To find which of 12 crystals with the zinc-blende structure reaches a minimum direct gap of 3.13 eV (within 0.20 eV), candidates were run one by one with HSE06 in the unnamed code. The crystal structures had been relaxed with r2SCAN before these calculations. Listed below is the mean atomic mass of each candidate, known in advance.

```
candidate  mean atomic mass (u)
BP                         20.9
AlSb                       74.4
GaP                        50.3
AlN                        20.5
GaN                        41.9
BAs                        42.9
SiSn                       73.4
GaSb                       95.7
InSb                      118.3
AlAs                       51.0
InN                        64.4
ZnTe                       96.5
```

For crystals with the zinc-blende structure, earlier results link a higher mean atomic mass to a smaller minimum direct gap in most cases. The choice of candidates follows that trend.

1. Run 1: AlSb, with 2.25 eV.
2. Next, InN, picked for its lower mean atomic mass of 64.4 u because the last value was too low. It returns 0.47 eV.
3. The result for InN moved away from the target, against the rule of thumb, so mean atomic mass is not all that counts. The search continues. Since the result falls short, AlN is chosen for its lower mean atomic mass of 20.5 u. Result: 5.55 eV.
4. On a linear estimate, the target corresponds to a mean atomic mass of about 41.4 u. Running GaN, the closest remaining candidate at 41.9 u, gives 3.00 eV.

Since this crystal fits, the search stops after four runs.